### The minimum direct gap of crystals of three elements: a search for a target value

We search among 16 crystals of three elements for one whose minimum direct gap equals 2.56 eV to within 0.20 eV. Each candidate is calculated in turn, using GLLB-SC in GPAW. It should be kept in mind that the geometries come from a prior relaxation with LDA.

The following table gives the known mean atomic mass of each candidate.

| candidate | mean atomic mass (u) |
|---|---|
| Ta3VO10 (Pm) | 53.8 |
| TiPbO4 (Cmmm) | 53.2 |
| NaBiS2 (I4_1/amd) | 74.0 |
| GaIn2P3 (Cm) | 65.4 |
| GaBP2 (R3m) | 35.6 |
| MgZnO2 (P4/mmm) | 30.4 |
| ScIn5N6 (P31m) | 58.6 |
| GaAlSb2 (R3m) | 85.1 |
| Al3AsP2 (Imm2) | 36.3 |
| SrTiO3 (cubic perovskite) | 36.7 |
| K2SiF6 (Fm-3m) | 24.5 |
| ZrSi5N8 (I-4) | 24.6 |
| CdSnO3 (R-3) | 55.8 |
| MgCdS2 (P3m1) | 50.2 |
| AlGa3Sb4 (Amm2) | 90.4 |
| ZrHfS4 (Pmmn) | 66.3 |

In earlier results for crystals of three elements, a higher mean atomic mass has mostly been accompanied by a smaller minimum direct gap. We use this trend to decide which of the candidates to examine. The first candidate is K2SiF6, and its minimum direct gap comes out as 14.05 eV. That result is too high, so a crystal with a higher mean atomic mass comes next: GaAlSb2, whose mean atomic mass is 85.1 u. It gives 0.89 eV. A linear estimate from the last two results places the target at a mean atomic mass of roughly 77.4 u. Among those left, NaBiS2, with 74.0 u, is nearest, and its result is 1.63 eV. If the last two results are joined by a straight line, the target falls at a mean atomic mass of about 60.1 u. The nearest candidate still available is ScIn5N6, at 58.6 u, with a result of 1.69 eV. Because the last value is too low, the next candidate should have a lower mean atomic mass. TiPbO4, at 53.2 u, is chosen and yields 2.62 eV. With that, the search is over, since this crystal matches the target within the tolerance after five runs.